This page records a search among 11 crystals that contain silicon for a formation energy of -0.604 eV/atom (tolerance 0.040 eV/atom). Each candidate was calculated individually with SevenNet-0 as implemented in SevenNet 0.13.0. Earlier calculations provide the mean nearest-neighbour distance for every candidate, as given in the following table.

```json
[
  {"candidate": "Co3IrSi4 (R3)", "mean nearest-neighbour distance (Å)": 2.335},
  {"candidate": "HfNbIn2Si2 (P-3m1)", "mean nearest-neighbour distance (Å)": 2.804},
  {"candidate": "Si3N4 (I-43d)", "mean nearest-neighbour distance (Å)": 1.755},
  {"candidate": "HfNiSi2Ge2 (F222)", "mean nearest-neighbour distance (Å)": 2.683},
  {"candidate": "Si2P2O (Cmc2_1)", "mean nearest-neighbour distance (Å)": 1.921},
  {"candidate": "CdCo2Si (P4/mmm)", "mean nearest-neighbour distance (Å)": 2.449},
  {"candidate": "SnSiO4 (C222_1)", "mean nearest-neighbour distance (Å)": 1.691},
  {"candidate": "Ni3RuSi8 (Cmmm)", "mean nearest-neighbour distance (Å)": 2.363},
  {"candidate": "NiIrRuSi6 (I4mm)", "mean nearest-neighbour distance (Å)": 2.394},
  {"candidate": "Pd4PtRuSi3 (Pm)", "mean nearest-neighbour distance (Å)": 2.444},
  {"candidate": "Ni8SiGe3 (P-6m2)", "mean nearest-neighbour distance (Å)": 2.371}
]
```

The selection is guided by earlier results for crystals that contain silicon: in these, a larger mean nearest-neighbour distance mostly goes with a higher formation energy.

A first calculation on Si2P2O yields -0.761 eV/atom. The next candidate is Co3IrSi4, selected for its larger mean nearest-neighbour distance of 2.335 Å, since the previous value was too low. Its result is -0.611 eV/atom. This crystal meets the target within the tolerance and is the one sought.